# Protocol: setting the minimum optical phonon frequency of Ti (P6/mmm) through the strain along [0001] under uniaxial stress

The aim of this experiment is to find the strain along [0001] under uniaxial stress at which Ti (P6/mmm) has a minimum optical phonon frequency of 139.60 cm⁻¹, with a tolerance of 0.90 cm⁻¹. The runs use PBEsol in the unnamed plane-wave code. Calculations are available only at the following settings: -1.5, -0.75, 0, +0.75 and +1.5 %.

Run 1 is made at +1.5 %. It gives 129.01 cm⁻¹.

At the outer end of the range, the first run fell short of the target. This leaves one direction open, and the protocol continues with +0.75 %. The value obtained there is 134.25 cm⁻¹.

Assuming a straight-line dependence through the last two runs, the target would be met at about −0.02 %. At 0 %, the nearest available setting, the result is 139.06 cm⁻¹.

The result lies close enough to the target of 139.60 cm⁻¹, and the search stops after three runs.